## A target density among crystals of space group R-3m that contain sulfur

Goal: among 9 crystals of space group R-3m that contain sulfur, one with a density of 2.7 g/cm³, within 0.1 g/cm³. The density is calculated per candidate with PBE in VASP. The mean atomic mass needs no new calculation. Its values for all candidates are:

\begin{tabular}{lr}
\hline
candidate & mean atomic mass (u) \\
\hline
NaLiS2 & 23.5 \\
In3S2 & 81.7 \\
Ga3S2 & 54.7 \\
BaCaS2 & 60.4 \\
Ge3Te2S & 84.2 \\
GaSi2S2 & 38.0 \\
Be4S & 13.6 \\
Ga2S & 57.2 \\
Tl3S2 & 135.5 \\
\hline
\end{tabular}

Earlier results for crystals of space group R-3m that contain sulfur suggest a rule. Those with a higher mean atomic mass mostly show a higher density, and this steers the choice.

For Ga3S2, the first candidate, the calculation gives 4.6 g/cm³. The value is too high. Be4S, with a lower mean atomic mass of 13.6 u, comes next and gives 1.7 g/cm³. A straight line through the last two results puts the target at a mean atomic mass of about 27.8 u. Of those left, NaLiS2 comes nearest (23.5 u), and it gives 2.2 g/cm³. The last two results, joined by a straight line, point to a mean atomic mass near 33.4 u. Running GaSi2S2, whose mean atomic mass of 38.0 u is the nearest among those left, gives 3.3 g/cm³. This search ends after four runs with no match for the target of 2.7 g/cm³. By the search rule, the mean atomic mass of the wanted crystal should lie between 23.5 u and 38.0 u. No candidate left on the list has a mean atomic mass there. The best result so far was that of NaLiS2, at 2.2 g/cm³.